## Finding the share of Ba replaced by Sr that gives Ba2CaMoO6 (Fm-3m) a chosen volume per atom

This search looks for the share of Ba replaced by Sr that gives Ba2CaMoO6 (Fm-3m) a volume per atom of 14.93 Å³. The tolerance is 0.03 Å³. Each run uses PBE in VASP 6.6.1. The search is limited to 0, 25, 50, 75 and 100 %. Runs cannot be made at any other setting.

First run: at 75 %, the value is 14.59 Å³.

The value is below the target. One run does not show which way to go. So a second run is made at 25 %, giving 14.94 Å³.

This lies within the tolerance. The search took two runs.